The aim is a mean nearest-neighbour distance of 2.6160 Å for ZnAl4Ag2Pd (Amm2), with a tolerance of 0.0020 Å. The required biaxial strain in the (010) plane is located by a series of WC calculations in SIESTA. The settings considered here are restricted to -1.6, -0.8, 0, +0.8 and +1.6 %.

Starting at 0 %, the calculation gives 2.6388 Å. It is known that stretching a crystal usually moves its atoms apart. With the current value too high, the calculation was therefore repeated at -0.8 %, which yielded 2.6271 Å. From a straight line through the two most recent results, the target is expected at about -1.56 %. The run is made at -1.6 %, the nearest available setting, and gives 2.6170 Å. With this value, the target of 2.6160 Å is met within the tolerance, so the search was ended after three runs.